## Required biaxial strain in the (001) plane for a given effective hole mass of Mg2CdO3 (Immm)

I need the biaxial strain in the (001) plane at which Mg2CdO3 (Immm) has an effective hole mass of 1.259 mₑ, with a tolerance of 0.002 mₑ. To find it I ran optB88-vdW calculations in SIESTA at several settings. I can run the calculation at -3, 0, +1.5 and +3 % and at no other setting.

The first run, at −3 %, gives 1.348 mₑ.

The first run was at the end of the setting range, and its value was too high. With only one direction left, I moved to 0 %, which gave 1.276 mₑ.

The direction was right, but the step was too short. The next run is at +3 %, with 1.259 mₑ.

That is within tolerance, so I stopped there.

Below is a summary of each run mentioned so far, kept in the order they were made.

\begin{tabular}{lr}
\hline
strain (\%) & hole mass (mₑ) \\
\hline
-3 & 1.348 \\
0 & 1.276 \\
3 & 1.259 \\
\hline
\end{tabular}